The task is to find, among 11 crystals that contain strontium, a crystal whose maximum zone-centre phonon frequency without LO shift is 618.0 cm⁻¹, to within 40.0 cm⁻¹. Each candidate is calculated in turn with PBEsol in CP2K. We begin with what is already known. Earlier calculations provide the bulk modulus for every candidate, and these values are collected here.

| candidate | bulk modulus (GPa) |
|---|---|
| Sr2TiIrO6 (I4/m) | 192 |
| Sr4Sb2O (I4/mmm) | 44 |
| Sr3ZnO (Pm-3m) | 36 |
| SrSnPCl (R3m) | 24 |
| Sr3Ga (Fm-3m) | 17 |
| SrAlSnH (P3m1) | 42 |
| SrPbO3 (cubic perovskite) | 103 |
| K2SrC2O6 (R-3m) | 45 |
| SrAg2S2 (I4_1/amd) | 43 |
| SrGa2 (P6/mmm) | 45 |
| SrTiO3 (cubic perovskite) | 184 |

Among crystals that contain strontium, earlier results show a general pattern: where the bulk modulus is higher, the maximum zone-centre phonon frequency without LO shift is mostly higher as well. This helps guide the search. We begin with Sr3Ga. Its maximum zone-centre phonon frequency without LO shift comes out as 116.9 cm⁻¹. Below the target: a higher bulk modulus is needed, and SrPbO3, at 103 GPa, gives 630.7 cm⁻¹. This matches the target within the tolerance, so this crystal is the one we were looking for.